The task: find one of 9 crystals of space group Cm that contain phosphorus whose formation energy is -0.492 eV/atom, within 0.030 eV/atom. We calculate candidates one by one with PBE in CP2K.

We already know the volume per atom of every candidate from earlier calculations. Here they are.

```
candidate   volume per atom (Å³)
Al2Ga5InP8                  21.7
CrWP4                       14.0
In6SbAs4P                   30.4
AlGaIn2P4                   23.6
Hf5P3CN                     15.8
Al4SbAs2P                   24.5
In4SbAs2P                   30.7
Ta2Nb2AsP3                  16.4
TaWMoAs2P                   16.3
```

Earlier results for crystals of space group Cm that contain phosphorus show that those with a larger volume per atom mostly have a higher formation energy. We use this to guide the choice.

The first candidate is AlGaIn2P4. Its formation energy comes out as -0.396 eV/atom.

We need a lower value, so we move to a smaller volume per atom. Al2Ga5InP8 has 21.7 Å³ and gives -0.474 eV/atom.

So this crystal is the one we want. The search ends.